The question here is which strain along [001] under uniaxial stress brings the energy above the undeformed crystal of Cu2SiO4 (I4_1/amd) to 0.24 meV/atom within 0.04 meV/atom, and we address it with PBEsol in Quantum ESPRESSO. Runs were possible at -1.5, -0.75, +0.75 and +1.5 % and at no other settings, which limits the question to these points.

Starting at +1.5 %, the calculation returns −0.25 meV/atom. With the first run at a limit of the range and its value too low, the search could move in one direction only. It turned next to −0.75 %, and the result was 0.25 meV/atom. The result falls within the tolerance, which ends the search after two runs.